## Screening crystals that contain caesium by mean nearest-neighbour distance

Among 10 crystals that contain caesium, I want one whose mean nearest-neighbour distance is 2.7879 Å, within 0.0300 Å. I run PBEsol in VASP 6.6.1, one candidate after another. Known mean atomic mass for all candidates:

```
candidate   structure  mean atomic mass (u)
Cs2CoO2        I4/mmm                 71.35
Cs3TaNb2O9       Cmmm                 60.63
CsTiTlCl6        P3m1                 66.43
Cs5NaSe3        P-62m                102.72
CsCu2Cl3         Cmcm                 61.06
CsKY2Cd2N4      I-42m                 63.07
CsKPb2Cl6      P4/mmm                 79.91
CsGaSe3        P2_1/c                 87.91
CsGeCl3           R3m                 62.38
Cs2AlCuCl6      Fm-3m                 56.90
```

Earlier results for crystals that contain caesium show that those with a higher mean atomic mass mostly have a larger mean nearest-neighbour distance. I use this to choose candidates.

First candidate: Cs3TaNb2O9. Result: 2.2179 Å. Too low a result was obtained, and the next candidate, CsGaSe3, was picked for its higher mean atomic mass of 87.91 u. Its result is 2.6298 Å. A linear estimate gives a mean atomic mass of about 98.38 u. Among the remaining candidates, Cs5NaSe3 is closest with 102.72 u. It gives 3.2262 Å. I made three runs in total and found nothing. Judging by those results and the search rule, the wanted mean atomic mass lies between 87.91 u and 102.72 u. I have no untried candidate there. The closest I got was 2.6298 Å, for CsGaSe3.